Finding the biaxial strain in the (110) plane that gives BaTiO3 (cubic perovskite) a chosen density

For BaTiO3 (cubic perovskite), a density of 6.097 g/cm³ is targeted, with a tolerance of 0.030 g/cm³. The biaxial strain in the (110) plane is varied, and each setting is calculated with PBE in ABINIT. Runs could be carried out at -3, -1.5, 0, +1.5 and +3 % and at no other setting.

The initial setting is 0 %. It gives 5.973 g/cm³. The last result was too low. The correction follows from the fact that stretching a crystal usually lowers its density. The next run was made at -3 %. This gave 6.236 g/cm³. A straight line through the last two runs reaches the target at about -1.4 %. The nearest available setting is -1.5 %, which gives 6.103 g/cm³. This value is within the tolerance. The search ends after three runs.